To find out at which strain along [11-20] under uniaxial stress the uniaxial stress of Zn4SeS3 (P3m1) equals -1.80 GPa within 0.20 GPa, a series of PET-OMat-S runs was made in UPET 0.3.1. Runs exist for -2, -1, +1 and +2 % and for no other settings.

A first calculation at +2 % comes out at 1.63 GPa. The value so far is too high. Since more stretching needs more tensile stress, the next setting to try is +1 %, which gives 0.84 GPa. Going by a straight line through the last two runs, the target should be at about -2.3 %. Running at the nearest setting, -2 %, gives -1.78 GPa. It is within the tolerance, so the search is done after three runs.